Tuning the density of Ba2HfTiO6 (P4/mmm) by pressure

Exercise: at which pressure does the density of Ba2HfTiO6 (P4/mmm) reach 7.18 g/cm³, within 0.02 g/cm³? Calculations with CHGNet 0.3.0 in the chgnet package answer this. We may compute the crystal at 0, 2.5, 5 and 10 GPa and at no other setting.

The first run, at 10 GPa, gives 7.47 g/cm³. Because pressure raises the density, a result that is too high calls for 2.5 GPa next. It gives 7.18 g/cm³. This lies within the tolerance, so the search ends after two runs.